At which strain along [010] under uniaxial stress does the minimum direct gap of ZnCd4SeS4 (Cm) come to 1.861 eV, within 0.010 eV? We determine this with HSE06@PBE in GPAW. The crystal structures come from an earlier relaxation with PBEsol. Only the settings -2.4, -1.2, 0, +1.2 and +2.4 % are open to calculation.

The search begins at -2.4 %, where the result is 1.842 eV. A first result below the target at the outermost setting leaves only one direction open. The search therefore turns to -1.2 % and finds 1.895 eV. The search ends without a match. Between -2.4 % and -1.2 % the results pass 1.861 eV, but neither is close enough. The best of them is -2.4 %, which gives 1.842 eV. Interpolating linearly between the two results gives roughly -2.0 % for the target.